A value of the biaxial strain in the (11-20) plane is looked for at which the density of LiSbO3 (R-3) lies within 0.02 g/cm³ of 5.23 g/cm³. The calculations are done in VASP with PBE. For this question, the settings at which runs can be carried out are -4.5, -3, -1.5 and 0 %, and no others.

To begin with, a calculation is made at 0 %. It gives 4.95 g/cm³. The result obtained so far is too low. This can be corrected by using the fact that stretching a crystal usually lowers its density. On that basis -3 % is chosen, giving 5.18 g/cm³. The target has not yet been reached, although the last step went the right way. A run further on, at -4.5 %, gives 5.30 g/cm³. The search ends here without success. Between -4.5 % and -3 % there is no further setting, and the target of 5.23 g/cm³ is passed somewhere between their results, yet both lie outside the tolerance. -3 % gives the nearest value, 5.18 g/cm³. Interpolating linearly, about -3.6 % would be needed.